# Search among crystals that contain tungsten for a given formation energy

Which of 9 crystals that contain tungsten has a formation energy within 0.0200 eV/atom of -0.6571 eV/atom? Candidates are calculated one by one with PET-OMat-S+D3(BJ) in UPET 0.3.1.

The table lists the mean nearest-neighbour distance of each candidate, taken from earlier calculations.

```
candidate     structure  mean nearest-neighbour distance (Å)
W3MoTe3Se4S          Pm                                2.551
W2Te3Se           P-3m1                                2.665
WMoS4                Cm                                2.401
W3MoTe2Se4S2         Pm                                2.503
WMoSe4            P-6m2                                2.531
W2TeSe3            Pmm2                                2.567
W2Se3S             P2/m                                2.470
W2TeSe3           P-6m2                                2.585
WMoSe2S2             Pm                                2.443
```

To steer the search, the trend from earlier results for crystals that contain tungsten is used. Where the mean nearest-neighbour distance is larger, the formation energy is mostly higher as well.

WMoSe2S2 is calculated first and gives -0.7968 eV/atom. The value falls short of the target, so the search moves to a larger mean nearest-neighbour distance. W3MoTe2Se4S2, at 2.503 Å, gives -0.5490 eV/atom. Joining the two most recent results by a straight line indicates a mean nearest-neighbour distance of about 2.477 Å. Among those left, W2Se3S (2.470 Å) lies nearest and gives -0.6543 eV/atom. This crystal meets the target, which ends the search.